At which share of Al replaced by In does the lattice parameter b of Sc5Al3N8 (Cmm2) reach 8.7049 Å, within 0.0200 Å? Calculations with PET-MAD-S 1.6+D3(BJ) in UPET answer this. Only the settings 0, 33.3, 66.7 and 100 % are available for a run, and the search stays within them.

A first run at 33.3 % returns 8.8804 Å. We need a second point, because the value is too high and one run does not show the way. At 66.7 % we get 8.9720 Å. Since the value moves away from the target, the search continues on the other side at 0 % and finds 8.7102 Å. This lies within the tolerance, so the search stops after three runs.